At which biaxial strain in the (111) plane does the strain normal to the plane of CsPbBr3 (cubic perovskite) come to -1.77 %, within 0.20 %? Calculations with PBE, run in ABINIT 10.8.3, are used to answer this. Runs can be performed at the following settings only: -2, -1, +1 and +2 %.

First, -2 % is tried, giving 2.67 %. So far the result is too high. It is known that a crystal that is stretched in a plane usually gets thinner across it. The next setting was therefore +1 %, which gave -1.28 %. The direction was right, the step too short. The next run, at +2 %, gives -2.52 %. No available setting satisfies the tolerance. +1 % and +2 % are neighbours whose results enclose -1.77 %, but neither is close enough. +1 % is the closest, with -1.28 %. Linear interpolation between them gives about +1.4 %.